### Pressure and the lattice parameter b of H3CF (P2_1/c)

At which pressure does the lattice parameter b of H3CF (P2_1/c) reach 6.8999 Å, within 0.0400 Å? r2SCAN+D3(BJ) calculations in the unnamed code are used to find out. Runs are available only at 0, 0.5, 1 and 1.5 GPa.

A first calculation at 0 GPa yields 7.4012 Å. The last result is too high. Given that pressure usually shortens the lattice parameters, the search continues with 1 GPa. The result there is 6.7910 Å. Since the runs at 0 GPa and 1 GPa bracket the target, 0.5 GPa is tried next and gives 6.9213 Å. The value falls inside the tolerance, and the search ends here. Linear interpolation between the runs places the exact value of 6.8999 Å at about 0.582 GPa.

The table below lists all runs described above in the order in which they were made.

| pressure (GPa) | b (Å) |
|---|---|
| 0 | 7.4012 |
| 1 | 6.7910 |
| 0.5 | 6.9213 |